Using PBEsol in SIESTA 5.4.2, I searched for the biaxial strain in the (0001) plane at which CoNiO2 (R-3m) has a density of 7.10 g/cm³, within 0.01 g/cm³. As for the grid, it covers -3.6, -2.4, -1.2 and 0 % and nothing in between, since no other settings could be run.

A first run at −3.6 % yields 7.25 g/cm³. Given that stretching a crystal usually lowers its density and that the result is too high, −1.2 % is next. That run returned 7.10 g/cm³. That is within tolerance of the target, so the search stops here.